# Finding the biaxial strain in the (100) plane that gives WMoSe2S2 (Cm) the wanted volume per atom

Using PBE+D3(BJ) in GPAW, I search for the biaxial strain in the (100) plane at which the volume per atom of WMoSe2S2 (Cm) equals 18.694 Å³, within 0.030 Å³. For this question, I am limited to -1, -0.5, 0, +0.5 and +1 %.

I start with a run at 0 % and obtain 18.541 Å³.

My result is too low at this point. Since stretching a crystal usually gives it more volume, the next setting should be +0.5 %. It gives 18.692 Å³.

This result lies within the tolerance of the target value, so no further run is needed.